The 9 crystals with the rock-salt structure considered here are calculated one at a time with r2SCAN in the unnamed code, until one gives a Debye temperature of 362.64 K within 20.00 K.

The volume per atom of each candidate is known from earlier calculations and is listed below.

```
candidate  volume per atom (Å³)
HfC                      12.491
LaAs                     29.809
ScBi                     27.135
TiC                      10.131
SnAs                     23.743
ZrC                      13.072
CdTe                     28.105
PbS                      26.655
ZnO                       9.715
```

Earlier results for crystals with the rock-salt structure show that those with a larger volume per atom mostly have a lower Debye temperature. This guides the choice of candidate.

The search begins with PbS, which gives 228.26 K.

With the result below the target, SnAs follows, having a volume per atom of 23.743 Å³, which is smaller. Its result is 267.71 K.

The value lies below the target, so ZrC, whose volume per atom of 13.072 Å³ is smaller, is calculated next, giving 715.47 K.

Outcome: no match found. The results gathered, taken together with the rule that steered the search, place the volume per atom of the wanted crystal between 13.072 Å³ and 23.743 Å³. No remaining candidate has a volume per atom in that interval. Closest result: SnAs, with 267.71 K.